Using PBE in VASP, we looked for the pressure at which the lattice parameter a of MgNiBi (half-Heusler) equals 6.192 Å to within 0.004 Å. Because runs can only be done at 0, 1, 2 and 3 GPa, the question has to be settled at one of these settings.

The search begins at 0 GPa, where the value is 6.276 Å. Our current value is too high. Physics points the way here: pressure usually shortens the lattice parameters. Following that, we moved to 2 GPa and obtained 6.217 Å.

A straight line through the last two runs reaches the target at about 2.8 GPa. The nearest available setting is 3 GPa, and it gives 6.189 Å. This meets the tolerance, and the search is finished.